We search 15 crystals of two elements for a density of 2.87 g/cm³, allowing a tolerance of 0.30 g/cm³. Each candidate is treated individually with VASP at the PBE level.

The following table gives the known mean atomic mass for all candidates.

```
candidate          mean atomic mass (u)
Al5As (Pmm2)                         35
B5C (P6/mmm)                         11
P3C (Im-3m)                          26
PC (I4mm)                            21
Be2H (CdI2 type)                      6
CsOs (CsCl type)                    162
Ga4P (I4/mmm)                        62
La5O (P6/mmm)                       118
BaS (zinc blende)                    85
Zr3B5 (Pm-3m)                        41
ZrSi2 (I4_1/amd)                     49
K5Au (P-6m2)                         65
Sn3Sb2 (R-3m)                       120
Be5Te2 (R-3m)                        43
Ta5Si (I422)                        155
```

Earlier results for crystals of two elements show that those with a higher mean atomic mass mostly also have a higher density. This tendency guides the choice of candidates.

1. The first candidate is PC, with a calculated density of 3.80 g/cm³.
2. With the result too high, Be2H is selected for its lower mean atomic mass (6 u). Its calculated value is 1.58 g/cm³.
3. A linear estimate from the two most recent results suggests a mean atomic mass of approximately 15 u. The nearest remaining candidate is B5C, with 11 u, which yields 2.64 g/cm³.

This identifies the crystal sought, and no further candidates need to be examined.